This entry searches for the biaxial strain in the (0001) plane at which the band gap of Ga5In3Se6S2 (P3m1) is 1.01 eV, allowing 0.03 eV. r2SCAN+D3(BJ) calculations in VASP supply the values. Runs are possible only at the following settings: -1, 0, +1 and +2 %.

The run at -1 % comes out at 1.43 eV. The value from the first run, taken at an end of the range, was too high. The settings left to try all lie on the same side of it. Of these, 0 % is next, with a result of 1.22 eV.

The straight line through the two latest points crosses the target at roughly +1.0 %. At +1 %, the nearest setting, the value is 1.02 eV. That is close enough to the target of 1.01 eV, and the search stops after three runs.